The aim is to find the biaxial strain in the (100) plane at which Al4GaSb5 (Imm2) has a density of 4.377 g/cm³, to within 0.007 g/cm³. The runs use PBEsol in VASP. We can only run the calculations at -0.75, 0, +0.75 and +1.5 %.

At 0 %, the first result is 4.473 g/cm³.

Our value is too high, and stretching a crystal usually lowers its density. The search therefore moves to +0.75 %, where we get 4.428 g/cm³.

Following a straight line through the two latest results, the target should lie near +1.60 %. The run at +1.5 %, the nearest setting, gives 4.381 g/cm³.

The result matches the target within the tolerance, so we stop here.